Among 13 aluminium vacancies in crystals that contain arsenic, one with a defect formation energy of 2.18 eV, within 0.20 eV, was sought. Each candidate was calculated in turn with PBEsol in VASP. Earlier calculations had already given the maximum shift of a host atom for every candidate, as shown in the following table.

```
candidate	crystal structure	defect	max. shift of a host atom (Å)
Al5InAs6	P3m1	Al vacancy (site 3 of 5), cell of 47 atoms	0.293
AlInSbAs	R3m	Al vacancy, cell of 27 atoms	0.474
Al6InAs2P5	Imm2	Al vacancy (site 2 of 6), cell of 27 atoms	0.186
Al4Ga2As5P	Cm	Al vacancy (site 4 of 4), cell of 35 atoms	0.211
AlIn2As3	I-4m2	Al vacancy, cell of 29 atoms	0.277
CaAlAs	P3m1	Al vacancy, cell of 26 atoms	0.689
AlGa3As3P	Pm	Al vacancy, cell of 31 atoms	0.280
Al4SbAs3	P3m1	Al vacancy (site 1 of 4), cell of 31 atoms	0.178
Al4AsP3	Cm	Al vacancy (site 2 of 4), cell of 31 atoms	0.146
Al5As2P3	R3m	Al vacancy (site 3 of 5), cell of 29 atoms	0.307
Al6AsP5	Pm	Al vacancy (site 2 of 6), cell of 23 atoms	0.106
Al3In3AsP5	P3m1	Al vacancy (site 2 of 3), cell of 35 atoms	0.497
AlGa2As2P	I-4m2	Al vacancy, cell of 29 atoms	0.338
```

Earlier results for aluminium vacancies in crystals that contain arsenic showed that those with a larger maximum shift of a host atom mostly had a lower defect formation energy. This guided the choice of candidates.

The Al vacancy in Al4AsP3 was taken as the first candidate. Its defect formation energy was 5.19 eV. The result was above the target, and the next candidate was chosen with a larger maximum shift of a host atom. This was the Al vacancy in Al3In3AsP5 (0.497 Å), which gave 4.73 eV. Being too high, this pointed to a crystal with a larger maximum shift of a host atom. The choice was the Al vacancy in CaAlAs, with 0.689 Å, and it gave 0.30 eV. The search ended without a match. Based on the results obtained and the rule that guided the search, the wanted crystal was expected to have a maximum shift of a host atom between 0.497 Å and 0.689 Å, but none of the untried candidates fell in that range. The closest result was that of the Al vacancy in CaAlAs, at 0.30 eV.